This search looks for the pressure that gives V3Ag (Cu3Au type) a density of 7.967 g/cm³, with a tolerance of 0.010 g/cm³. All runs use PBEsol in VASP 6.6.1. The available settings are limited to 0, 2.5, 5 and 7.5 GPa.

At 0 GPa, the first result is 7.759 g/cm³. So far the value was too low. The next setting, 2.5 GPa, lies on the side indicated by the fact that pressure raises the density. Its result was 7.862 g/cm³.

A linear estimate from the last two results puts the target near 5.0 GPa. The closest setting is 5 GPa, which gives 7.961 g/cm³. This meets the target of 7.967 g/cm³ within the tolerance, and the search stops after three runs.